Using the unnamed code with PBEsol, we search for the share of O replaced by N at which Ta3VO10 (Pm) has a lattice parameter c of 12.7267 Å, to within 0.0020 Å. Runs can be done at 0, 2.5, 5 and 10 %, but not at any setting in between or beyond.

A first calculation at 0 % yields 12.6898 Å. The first run used the setting at one end of the range, and its value came out too low. That leaves only settings on one side, so the next run uses 2.5 %. It gives 12.6988 Å. A linear estimate from the last two runs points to about 10.2 %. We use 10 %, the nearest setting we can run, and obtain 12.7254 Å. This run at 10 %, with 12.7254 Å, is close enough to 12.7267 Å, and the search ends here after three runs.